Adjustment of the transverse strain of Si4GeC3 (P-43m) by variation of the strain along [111] under uniaxial stress

This page records a search for the strain along [111] under uniaxial stress that gives Si4GeC3 (P-43m) a transverse strain of 0.247 %, within 0.030 %. All runs were made with PBE in VASP 6.6.1. No settings other than -2, -1, +1 and +2 % are accessible for the runs.

At -1 %, a value of 0.177 % is found in the first run.

It is known that a crystal that is stretched in one direction usually shrinks across it. With the current value too low, the search was therefore moved to -2 %, which gave 0.351 %. The search ends without a setting inside the tolerance. Of the two neighbouring settings -2 % and -1 %, whose results enclose the target of 0.247 %, the closer one is -1 %, at 0.177 %. Linear interpolation between them places 0.247 % at about -1.4 %.